Question: at which share of N replaced by P does the transverse speed of sound of AlN (zinc blende) reach 4.5 km/s, within 0.1 km/s? Calculations with PBE in SIESTA answer it. Only the settings 0, 25, 50, 75 and 100 % are available for runs.

The search starts at 25 %, which gives 5.3 km/s.

The result exceeds the target. A second run, at 75 %, shows the direction and gives 4.7 km/s.

A linear estimate from the last two runs gives about 92 %. The next run uses the nearest setting, 100 %, and gives 4.5 km/s.

The target 4.5 km/s is met within the tolerance, and the search ends.